The volume per atom of NaIn2AgS4 (C2/m) should come to 19.536 Å³, within 0.040 Å³. The question is which pressure achieves this. Runs with PBEsol in GPAW are used to find out. The search is limited to 0, 1, 2 and 3 GPa. Runs cannot be made at any other setting.

First run: at 0 GPa, the value is 20.117 Å³. So far the result is too high. Since pressure lowers the volume per atom, the search moves to 1 GPa. That run gives 19.799 Å³. The last two runs define a straight line. It meets the target near 1.8 GPa. The run is made at 2 GPa, the nearest setting, and gives 19.517 Å³. This is within the tolerance. The search ends.